The aim is to find, among 15 crystals that contain fluorine, a crystal with a maximum zone-centre phonon frequency without LO shift of 172.6 cm⁻¹ within 20.0 cm⁻¹. Candidates are calculated one after another with PBE in VASP 6.6.1.

Below, the mean nearest-neighbour distance of each candidate is given as found in earlier calculations.

| candidate | structure | mean nearest-neighbour distance (Å) |
|---|---|---|
| RbF | P6_3/mmc | 2.775 |
| Cs2NaMoF6 | Fm-3m | 2.338 |
| LiAgF2 | Pmn2_1 | 1.985 |
| NiF2 | rutile | 2.026 |
| AgF | rock salt | 2.507 |
| BeF2 | fluorite | 1.977 |
| Rb2SnF6 | P-3m1 | 2.232 |
| RbKZn2F6 | Fm-3m | 2.254 |
| CsRbSiF6 | F-43m | 2.046 |
| BeF2 | P6_222 | 1.562 |
| Ag2ClF | P4/mmm | 2.563 |
| K3TiF7 | P4/mbm | 2.212 |
| MnNiF4 | Cmmm | 2.054 |
| BiF3 | Fm-3m | 2.504 |
| GaF3 | R-3c | 1.924 |

Within crystals that contain fluorine, those with a larger mean nearest-neighbour distance have mostly shown a lower maximum zone-centre phonon frequency without LO shift in earlier results, and this guides the search. We start with K3TiF7, which gives 613.6 cm⁻¹. Since the value is too high, we turn to RbF, with a larger mean nearest-neighbour distance of 2.775 Å. The result is 165.6 cm⁻¹. With this result, the search has found its crystal after two runs.